**Selection of a crystal with a specified formation energy from crystals that contain sulfur**

It was to be determined which of 13 crystals that contain sulfur has a formation energy of -0.382 eV/atom within 0.060 eV/atom. Candidates were calculated one after the other using SevenNet at the SevenNet-0 level.

The mean atomic mass was available for every candidate in advance and is tabulated below.

| candidate | structure | mean atomic mass (u) |
|---|---|---|
| ZnCd5S6 | P31m | 68.3 |
| AlGaIn2S6 | P-6m2 | 51.9 |
| Sr2ZnCu2S2O2 | I4/mmm | 51.5 |
| LiY3TeSeS3 | P-6 | 64.0 |
| NaGdSeS | R3m | 72.8 |
| HgPb5Se2S4 | P-6m2 | 126.9 |
| PtSnSeS3 | Ima2 | 81.5 |
| Li3AlGa2SO5 | P1 | 24.9 |
| KLiSO | P3m1 | 23.5 |
| Sr2ZrVS6 | P-3m1 | 51.0 |
| MgSO4 | Cmcm | 20.1 |
| CaOsSO2 | P4/mmm | 58.9 |
| Ge6SeS5 | C2/m | 56.3 |

For crystals that contain sulfur, it was found earlier that the formation energy is mostly higher where the mean atomic mass is higher. This trend is used in selecting candidates.

A first calculation for ZnCd5S6 gave -0.664 eV/atom. Since the last result was too low, a candidate with a higher mean atomic mass was taken. For PtSnSeS3 (81.5 u), -0.331 eV/atom was obtained. The target of -0.382 eV/atom is thus met within the tolerance, and the search is concluded after two runs.